Which of these 16 crystals that contain gallium reaches a band gap of 3.64 eV, to within 0.10 eV? To find out, we run PBE calculations in VASP, one crystal after another. Earlier calculations give the mean nearest-neighbour distance of all candidates, collected in the following table.

| candidate | structure | mean nearest-neighbour distance (Å) |
|---|---|---|
| GaInCuO4 | R3m | 2.00 |
| YAlGaN3 | P2_1 | 1.97 |
| Al3GaSb2P2 | P-4m2 | 2.51 |
| GaIn3AsP3 | Imm2 | 2.49 |
| GaFe2NiN | P4/mmm | 2.05 |
| GaAuTe2 | P3m1 | 2.70 |
| AlGa4Sb3As2 | R3m | 2.57 |
| YGa4InN6 | Cm | 2.01 |
| GaCuSn2O6 | R3 | 2.03 |
| Al8GaInSb10 | Cm | 2.70 |
| Al6GaBN8 | Cm | 1.82 |
| GaPb3PO7 | P6_3mc | 1.85 |
| Hf6GaSn | P-6m2 | 3.08 |
| GaAl3N4 | P-43m | 1.91 |
| TaGa | P4/mmm | 2.85 |
| Al2Ga3BP6 | Cm | 2.21 |

Earlier results for crystals that contain gallium show that those with a larger mean nearest-neighbour distance mostly have a smaller band gap. This guides which candidate to try next. The first candidate is GaFe2NiN, and its band gap comes out at 0.00 eV. Too low, so we pick a candidate with a smaller mean nearest-neighbour distance. Al6GaBN8 has 1.82 Å and gives 3.67 eV. That matches 3.64 eV within the tolerance, so this crystal is the one, found after two runs.